### Choosing the biaxial strain in the (0001) plane for a wanted volume per atom of Hf2Ta3C5 (R-3m)

The volume per atom of Hf2Ta3C5 (R-3m) should come to 11.10 Å³, within 0.03 Å³. Runs with PBEsol in the unnamed plane-wave code search for the biaxial strain in the (0001) plane that gives it. Runs are possible only at -2, -1, 0, +1 and +2 %.

The search starts at 0 %, which gives 11.40 Å³.

Stretching a crystal usually gives it more volume. With the current value too high, the next setting is -2 %, which yields 11.09 Å³.

The result is within tolerance, which ends the search after two runs.